This search covers 9 crystals with the fluorite structure. The target is an elastic constant C12 of 65.6 GPa, with a tolerance of 3.0 GPa, and I calculate the candidates singly with r2SCAN+rVV10 in VASP. The table below gives the volume per atom of each candidate, as known from earlier calculations.

| candidate | volume per atom (Å³) |
|---|---|
| ZrO2 | 10.9 |
| PbF2 | 17.1 |
| HgF2 | 14.2 |
| NiSi2 | 12.9 |
| ZrSe2 | 23.6 |
| HfO2 | 10.6 |
| ZrS2 | 20.2 |
| CeO2 | 13.3 |
| CdF2 | 13.0 |

Earlier results for crystals with the fluorite structure indicate that the elastic constant C12 tends to be lower when the volume per atom is larger, so I chose candidates with this in mind. The first candidate is CdF2, with an elastic constant C12 of 80.5 GPa. The value is above the target. I therefore chose HgF2, with its larger volume per atom of 14.2 Å³, and got 85.5 GPa. For HgF2 the value moved the wrong way, contrary to what the rule of thumb suggests. So the volume per atom does not decide everything, and I carry on. Since the result is too high, I moved to PbF2, whose volume per atom is larger at 17.1 Å³. The result is 64.0 GPa. This is the crystal I was looking for, so the search ends after three runs.